Crystals of space group Pmm2 screened by density

Among 9 crystals of space group Pmm2, one with a density of 9.302 g/cm³, within 0.200 g/cm³, was sought. Each candidate was calculated in turn with r2SCAN in VASP 6.6.1.

The following table lists the mean atomic mass of each candidate, which was known before any calculation.

| candidate | mean atomic mass (u) |
|---|---|
| Mn2FePd4Pt | 98 |
| La2Pt2SiGe | 128 |
| BaCaHf2O6 | 63 |
| Mo2AsP | 74 |
| YAgTeS | 89 |
| BaCaTi2O6 | 37 |
| Si11C | 27 |
| Ca2TiSnO6 | 34 |
| LiHf2AlO6 | 49 |

Candidates were chosen using a trend seen in earlier results for crystals of space group Pmm2, where a higher mean atomic mass mostly came with a higher density. The search started from Si11C, which gave 2.437 g/cm³. Since the value was too low, La2Pt2SiGe was calculated next, as its mean atomic mass of 128 u was higher. The result was 9.409 g/cm³. This crystal satisfied the target within the tolerance, and no further candidates were checked.